Here the pressure is varied until the lattice parameter b of GaCuCl4 (Cmmm) comes to 8.612 Å, allowing 0.070 Å either way. Each run is a rev-vdW-DF2 calculation in CP2K. Runs can be set up at 0, 2, 4, 6 and 8 GPa, but not at any setting other than these.

The first run, at 0 GPa, gives 8.828 Å. The value so far is too high. Since pressure usually shortens the lattice parameters, the next setting to try is 2 GPa, which gives 8.494 Å. The search ends without a match. Settings 0 GPa and 2 GPa are neighbours, and their results bracket 8.612 Å, yet both fall outside the tolerance. Of the two, 2 GPa comes closest at 8.494 Å. Interpolating linearly between them puts the target at roughly 1.3 GPa.